Among 9 crystals with the rock-salt structure, we seek one whose volume per atom is 10.1 Å³ within 0.9 Å³, calculating candidates one by one with r2SCAN+rVV10 in VASP. Each candidate comes with a known mean atomic mass, listed here.

```
candidate  mean atomic mass (u)
PdTe                     117.01
MgSe                      51.64
InTe                     121.21
SnTe                     123.16
KI                        83.00
CoO                       37.47
YN                        51.46
MoN                       54.98
HfC                       95.25
```

For crystals with the rock-salt structure, earlier results link a higher mean atomic mass with a larger volume per atom in most cases, which indicates where to look next.

Calculation starts with PdTe, whose volume per atom comes out at 21.4 Å³.

The next candidate, KI, has a lower mean atomic mass of 83.00 u, chosen because the last result was too high. Its result is 43.1 Å³.

KI does not follow the rule of thumb, since its result lies further from the target. Factors besides the mean atomic mass play a part, and the search continues. Since the result exceeds the target, the next choice is CoO, whose mean atomic mass of 37.47 u is lower. It yields 9.2 Å³.

This crystal is the one sought, which ends the search after three runs.